For ZrNbN2 (P4/mmm), we look for the biaxial strain in the (110) plane that gives a mean nearest-neighbour distance of 2.26 Å, to within 0.01 Å. Each run is a PBE calculation in VASP. Only the settings -3.6, -2.4, -1.2 and 0 % are open to calculation, and no values in between can be tried.

Starting at -3.6 %, we find 2.17 Å.

So far the value is too low. Physics gives a clear hint here: stretching a crystal usually moves its atoms apart. Following that hint, we move to -1.2 % and obtain 2.22 Å.

A linear estimate from the last two runs puts the target near +0.7 %. The nearest setting we can use is 0 %, and it gives 2.25 Å.

This meets the tolerance, and no further runs are needed.